Determination of the biaxial strain in the (001) plane that sets the volume per atom of B3AsN2 (I-4m2)

Target: a volume per atom of 8.16 Å³ for B3AsN2 (I-4m2), within 0.02 Å³. Variable: biaxial strain in the (001) plane. Method: GFN1-xTB in tblite. Runs are possible only at the following settings: -1.6, -0.8, 0, +0.8 and +1.6 %.

At +0.8 %, the first calculation yields 8.34 Å³. The current value is too high. Since stretching a crystal usually gives it more volume, the next run moves to 0 %, which gives 8.25 Å³.

By a linear estimate through the last two points, the target lies at about -0.80 %. The next run uses -0.8 % and yields 8.16 Å³. This meets the target of 8.16 Å³ within the tolerance, and the search is complete after three runs.